Using r2SCAN in the unnamed plane-wave code, I searched for the biaxial strain in the (10-10) plane that brings the density of LaGa3Pd2 (P6/mmm) to 8.52 g/cm³, within 0.02 g/cm³. The available settings are -1.2, 0, +1.2 and +2.4 %. No runs are possible between or beyond these values.

My first run was at +2.4 %. It gave 8.23 g/cm³. At this point the result was too low. It is known that stretching a crystal usually lowers its density, and that told me which side to search on. The next setting was 0 %, with a result of 8.47 g/cm³. The direction was right, but the step was too short, so the next run was at -1.2 %. It gave 8.59 g/cm³. No setting met the tolerance. The target of 8.52 g/cm³ lies between the results for -1.2 % and 0 %, which are neighbouring settings, but neither result is close enough. The closer of the two is 0 %, at 8.47 g/cm³. A straight line between the two results reaches the target at about -0.5 %.

For reference, here are all of these runs in the order they were carried out.

\begin{tabular}{lr}
\hline
strain (\%) & density (g/cm³) \\
\hline
2.4 & 8.23 \\
0 & 8.47 \\
-1.2 & 8.59 \\
\hline
\end{tabular}